We calculate the minimum direct gap of 14 crystals that contain cadmium one by one with PBEsol in the unnamed plane-wave code until one reaches 1.18 eV within 0.05 eV. The following table shows the formation energy of each candidate, taken from earlier calculations.

```
candidate    structure  formation energy (eV/atom)
Zn2Cd5Se6S         R3m                      -0.589
CdPbSe2           P3m1                      -0.401
Cd3Te2Se         I-4m2                      -0.433
BeCd4Te4Se         R3m                      -0.358
MgCd3Se2S2        Cmm2                      -0.777
Cd4HgS5            I-4                      -0.554
Zn2Cd3Sn3O8         C2                      -1.138
ZnCd2Te3          Imm2                      -0.383
Cd2Ge2AsP3          C2                      -0.086
MgZnCd2S4           Pm                      -0.869
Zn2CdTe3        P6_3mc                      -0.371
CdPbSeS           Pmm2                      -0.407
ZnCdGe2O6           R3                      -1.572
Cd2H2BrClO2       P3m1                      -1.114
```

For crystals that contain cadmium, earlier results link a higher formation energy to a mostly smaller minimum direct gap, and the search relies on this link. Our first calculation, for BeCd4Te4Se, gives a minimum direct gap of 0.54 eV. The value falls short of the target, so we move to MgCd3Se2S2, whose formation energy of -0.777 eV/atom is lower. It gives 1.18 eV. The value lies within the tolerance, so this is the crystal in question and no further candidates need checking.